The aim of this part of the work was to locate the biaxial strain in the (100) plane for which the mean nearest-neighbour distance of Zn5Se3S2 (I-4m2) equals 2.4276 Å within a tolerance of 0.0008 Å. The calculations were carried out with PBE in VASP 6.6.1. Since runs are possible only at 0, +0.5, +1 and +1.5 %, the answer is restricted to these values.

The search started from 0 %, which gives a value of 2.4173 Å. It is known that stretching a crystal usually moves its atoms apart. As the current result was too low, this pointed to +0.5 % as the next setting, and the run there gave 2.4213 Å. Drawing a straight line through the last two points suggests that the target is reached at roughly +1.29 %. At the nearest available setting, +1.5 %, the calculation yields 2.4294 Å. The results at +0.5 % and +1.5 % enclose the target, and a run at +1 %, between these two, gives 2.4254 Å. The search closed without success. Of the two adjacent settings +1 % and +1.5 %, whose results enclose the target of 2.4276 Å, +1.5 % comes nearer with 2.4294 Å, but still lies outside the tolerance, as does the other. Interpolating linearly between them gives about +1.28 % for the target.